# Screening crystals that contain copper by band gap

Among 11 crystals that contain copper, I looked for one with a band gap of 7.23 eV, within 0.07 eV, calculating the band gap with Hartree-Fock in VASP for one candidate at a time. The calculations used crystal structures that had previously been relaxed with r2SCAN.

For all candidates the mean atomic mass was already available, as follows:

| candidate | structure | mean atomic mass (u) |
|---|---|---|
| ZnCu2GeSe4 | I-42m | 72.6 |
| Al4Cu4Se7S | Imm2 | 59.2 |
| ZnCdCu4Ge2Se8 | Amm2 | 75.6 |
| InCuTe2 | I-42d | 108.4 |
| InCuSe2 | I-42d | 84.1 |
| Sc4Cu4Se7S | Imm2 | 63.7 |
| CdCu2GeSe4 | I-42m | 78.5 |
| Lu4Cu4Se7S | Imm2 | 96.2 |
| In4Cu4Se7S | Imm2 | 81.1 |
| CuInS2 | I-42d | 60.6 |
| CuAsN2 | I-42d | 41.6 |

Among crystals that contain copper, a higher mean atomic mass has mostly gone together with a smaller band gap in earlier results, and this guided the search. The search began with ZnCdCu4Ge2Se8, which gave 7.39 eV. This value is too high. A higher mean atomic mass was called for, so I chose CdCu2GeSe4, at 78.5 u, which gave 7.53 eV. Contrary to the rule of thumb, CdCu2GeSe4 moved the result away from the target. The mean atomic mass clearly does not decide the matter alone, and the search went on. To bring the value down, the next crystal needed a higher mean atomic mass. I took InCuSe2, with 84.1 u, and the result was 7.18 eV. The search can stop here, as this crystal matches the target value, 7.23 eV.